The question here is at which biaxial strain in the (110) plane the volume per atom of ZnCu2SiTe4 (I-42m) comes to 26.49 Å³, to within 0.09 Å³. Calculations with PBEsol in GPAW 26.7.0 are used to find it. Only the following settings can be computed: -3, -1.5, 0, +1.5 and +3 %.

Our starting point is 0 %. There the result is 25.96 Å³. We know that stretching a crystal usually gives it more volume. With the current value too low, this points to +1.5 % as the next setting, and the run there gives 26.44 Å³. That lies close enough to the target of 26.49 Å³, and the search is complete after two runs.